Which of 9 films that contain gallium has an ionisation energy of 5.9 eV, within 0.1 eV? To find out, the ionisation energy is calculated with HSE06@PBE in GPAW, one candidate at a time. The geometry of each crystal came from an earlier relaxation with PBEsol, a method other than the one used for the values here.

What earlier calculations tell us about the band gap of the candidates is summarised in this table.

\begin{tabular}{lrrr}
\hline
candidate & crystal structure & film & band gap (eV) \\
\hline
AlGaInN3(11-20) & P3m1 & 6.5 Å & 2.175 \\
AlGa2Sb3(010) & Imm2 & 19.5 Å & 1.049 \\
GaInN2(010) & Pmc2\_1 & 11.7 Å & 1.429 \\
Ga5InN6(10-10) & P31m & 4.9 Å & 2.336 \\
GaAgTeSe(010) & Cc & 4.3 Å & 2.864 \\
GaSb(10-10) & – & 11 Å, Sb at the surface & 0.903 \\
Ga2AsP(010) & Cm & 5.9 Å & 1.571 \\
ZnGaPS(11-20) & R3m & 5.7 Å & 1.999 \\
GaAlN2(11-20) & P3m1 & 6.3 Å & 3.525 \\
\hline
\end{tabular}

Past results for films that contain gallium suggest that a larger band gap mostly comes with a higher ionisation energy. The search leans on that tendency when picking candidates. First in line is ZnGaPS(11-20), with a calculated ionisation energy of 6.3 eV. That is too high, so the next candidate should have a smaller band gap: Ga2AsP(010), with 1.571 eV. It gives 5.9 eV. The result sits close enough to the target to settle the matter, and the search ends with this crystal after two runs.